We ask at which biaxial strain in the (001) plane the minimum direct gap of MgGa2O4 (spinel) reaches 3.30 eV, within 0.02 eV, and answer this with PW91 calculations in GPAW. Structural relaxation had been carried out beforehand with LDA, and these structures were used without change. No settings other than 0, +1.5, +3 and +4.5 % were considered in the runs.

Starting at 0 %, the result is 3.70 eV. With the extreme setting already giving too high a value, the search can only proceed in one direction. The next run therefore uses +1.5 %, and the value it gives is 3.56 eV. A straight line through the last two runs reaches the target at about +4.3 %. The nearest available setting is +4.5 %, which gives 3.31 eV. That result is close enough to the target, so no further runs are needed. In total the search took three runs.